**Locating a target transverse speed of sound within a set of crystals of space group P6_3mc**

Calculations with UPET 0.3.1 at the PET-OMAD-S level were carried out candidate by candidate to find which of 12 crystals of space group P6_3mc has a transverse speed of sound of 1.396 km/s within 0.070 km/s. The table below gives the known mean atomic mass for all candidates.

```
candidate  mean atomic mass (u)
MgHgS2                    72.25
TaGaC2                    68.67
NaSnN                     51.90
BeHgS2                    68.43
MgZnCdTe3                 97.48
NbAlWC                    78.93
ZnHgS2                    82.52
KSnSb                     93.19
KSnBi                    122.26
Mg2Pd3O8                  38.14
NbAlC2                    35.98
VGaC2                     36.17
```

In earlier results for crystals of space group P6_3mc, crystals with a higher mean atomic mass mostly had a lower transverse speed of sound, which guides the selection here. The search starts with KSnSb, which yields a transverse speed of sound of 1.705 km/s. With the result above the target, we turned to MgZnCdTe3, whose mean atomic mass of 97.48 u is higher, and found 1.696 km/s. As the result is too high, KSnBi was taken next because of its higher mean atomic mass, 122.26 u, and it gives 1.430 km/s. This crystal is therefore the one that was looked for, and the search ends after three runs.